Finding the share of Pb replaced by Sn at which PbF2 (fluorite) reaches a chosen longitudinal speed of sound

The task is to find the share of Pb replaced by Sn at which PbF2 (fluorite) has a longitudinal speed of sound of 4.25 km/s, to within 0.04 km/s, using calculations with PET-MAD-S 1.6 in UPET. Keep in mind that runs are available only at 0, 25, 50, 75 and 100 %, so the answer has to be one of these values.

A first run at 100 % gives a value of 4.57 km/s.

Since the first run already sat at an end of the range and came out too high, the search can only move the other way. 50 % gives 4.01 km/s.

The linear estimate based on the last two runs is about 71 %. Since 75 % is the nearest setting we have, we run there and find 4.25 km/s.

This lies within the tolerance of the target, so the search ends here.